# Crystals that contain magnesium: looking for a given minimum direct gap

Our goal is a minimum direct gap of 4.78 eV, within 0.10 eV, among 10 crystals that contain magnesium. We run r2SCAN in the unnamed code on one candidate at a time.

Earlier calculations give the mean nearest-neighbour distance for each of the candidates, as listed below.

```
candidate     structure  mean nearest-neighbour distance (Å)
MgHfN2             R-3m                               2.2199
Mg2HfSnO6            R3                               2.0343
Mg4SiGe          P4/mmm                               2.7487
CaMgC4             Cmmm                               1.6095
MgSiO3             Pnma                               1.8343
CaMgBiF          P4/nmm                               2.6682
MgCu2SiSe2S2       Fmm2                               2.2628
Mg3Zn2Hg3Se8       Cmm2                               2.5270
MgGaInO4            R3m                               1.9830
Mg2Cd3Te5           R3m                               2.8184
```

Within crystals that contain magnesium, earlier results link the two properties. Crystals with a larger mean nearest-neighbour distance mostly have a smaller minimum direct gap, and we pick the next candidate with this in mind. First we calculate Mg3Zn2Hg3Se8 and get 1.05 eV. To bring the result up, we choose MgSiO3, whose mean nearest-neighbour distance of 1.8343 Å is smaller. Its result is 6.98 eV. A straight line through the last two results puts the target at a mean nearest-neighbour distance of about 2.0913 Å. Among the remaining candidates, Mg2HfSnO6 comes nearest (2.0343 Å), and it gives 4.74 eV. That matches the target within the tolerance, and the search ends with this crystal.